The task in this exercise is to find the strain along [0001] under uniaxial stress that brings the transverse strain of Ga2CS (R3m) to -0.183 %, to within 0.020 %, using AM05 as implemented in SIESTA 5.4.2. Calculations are available only at the following settings: -2, -1, +1 and +2 %.

To start, we try -1 %, which gives 0.115 %. So far the result is too high. We know that a crystal that is stretched in one direction usually shrinks across it. Following that, the next run uses +1 % and yields -0.106 %.

A straight line through the last two runs reaches the target at about +1.7 %. The nearest available setting is +2 %, which gives -0.190 %. Since this result is within the tolerance of the target, no further run is needed.